Finding the share of In replaced by Al that gives InAgSe2 (I-42d) a chosen density

We want to find the share of In replaced by Al at which InAgSe2 (I-42d) has a density of 4.96 g/cm³, give or take 0.03 g/cm³. To find it, we run r2SCAN calculations in VASP. The available settings are limited to 0, 25, 50, 75 and 100 %.

The first calculation is done at 0 %. It comes out at 5.63 g/cm³. The value from the first run, made at one end of the range of settings, is too high. The remaining candidates all lie on one side of it. Taking 50 % next, we get 5.32 g/cm³.

Still short of the target, though closer. Going further, to 75 %, we obtain 5.15 g/cm³. The last step went the right way but not far enough, so we go on to 100 %. It gives 4.95 g/cm³. That is within the tolerance, so the search ends here.